Our goal here is a density of 8.903 g/cm³ for PdCu3N (Pm-3m), within 0.020 g/cm³. We vary the biaxial strain in the (110) plane and calculate each setting with PBE in VASP. Here the calculations cover -1.5, 0, +1.5 and +3 % and no other settings.

Running first at 0 %, we get 8.778 g/cm³.
Right now we are too low. Here the physics helps: stretching a crystal usually lowers its density. That points us to -1.5 %, which gives 8.901 g/cm³.
This one lands close enough to 8.903 g/cm³, inside the tolerance, and the search ends.